### Finding the strain along [001] under uniaxial stress at which TiWSi4 (Amm2) reaches a wanted volume per atom

Question: for which strain along [001] under uniaxial stress is the volume per atom of TiWSi4 (Amm2) equal to 13.858 Å³, within 0.010 Å³? I settle it with calculations at the r2SCAN level in VASP 6.6.1. Only the following settings can be computed: -3.6, -2.4, -1.2 and 0 %.

The first run, at -2.4 %, gives 13.767 Å³. The result is too low. I know that stretching a crystal usually gives it more volume, so the next setting is -1.2 %. It gives 13.854 Å³. This satisfies the tolerance, so no further run is needed.